**Finding the pressure that gives Ta2O5 (C2/c) a wanted effective electron mass**

This entry determines, by vdW-DF-cx calculations in SIESTA, the pressure at which Ta2O5 (C2/c) attains an effective electron mass of 1.41 mₑ within 0.02 mₑ. For this question I am restricted to runs at 0, 2, 4 and 6 GPa.

At 2 GPa the result is 1.49 mₑ. The value is above the target. A single run does not tell me the direction, so I try 4 GPa next and get 1.40 mₑ.

This result lies close enough to 1.41 mₑ, and the search ends after two runs. By interpolating between the runs I estimate that exactly 1.41 mₑ is reached at about 3.78 GPa.